The question was at which pressure SeSI4 (Cmmm) would have a band gap of 1.869 eV, to within 0.020 eV. Calculations with PBE0@PBE in GPAW were used to answer it. The atomic positions and cell shapes came from an earlier relaxation with rev-vdW-DF2. Calculations could be done only for the settings 0, 0.5, 1 and 2 GPa, and no values between or beyond these were available.

A first run was made at 0 GPa. It gave 2.128 eV.

With the first result too high at the outermost setting, only one direction was left to search. I then ran 1 GPa, and it gave 1.871 eV. The result was within the tolerance, and the search ended here after two runs.